Dependence of the strain normal to the plane of MnFe2 (CdI2 type) on biaxial strain in the (10-10) plane

Target: a strain normal to the plane of 1.2 % ± 0.1 % for MnFe2 (CdI2 type). Setting varied: biaxial strain in the (10-10) plane. Method: PBE in GPAW. Runs are available only at -1.5, -0.75, +0.75 and +1.5 %.

A first calculation at +1.5 % yields -1.1 %. The current value is too low, and a crystal that is stretched in a plane usually gets thinner across it. This points to -0.75 % as the next setting. It gives 0.6 %. A linear estimate from the last two runs puts the target near -1.54 %. The closest setting available is -1.5 %, and it yields 1.2 %. The search is complete after three runs, since this value is within the tolerance.